### CaBr2 (rutile): adjusting pressure to reach a set effective hole mass

At what pressure does CaBr2 (rutile) have an effective hole mass of 1.74 mₑ, within 0.01 mₑ? PBE runs in SIESTA are used to find out. The available settings are 0, 1, 2 and 3 GPa, and nothing in between can be run.

At 3 GPa, the first result is 1.54 mₑ. Already at an end of the range, the first run gave a value that is too low. That leaves settings on one side only. Next is 2 GPa, which gives 1.61 mₑ.

The last two results, joined by a straight line, point to about 0.1 GPa. At 0 GPa, the closest setting, the value is 1.74 mₑ. Close enough to 1.74 mₑ. The search stops after three runs.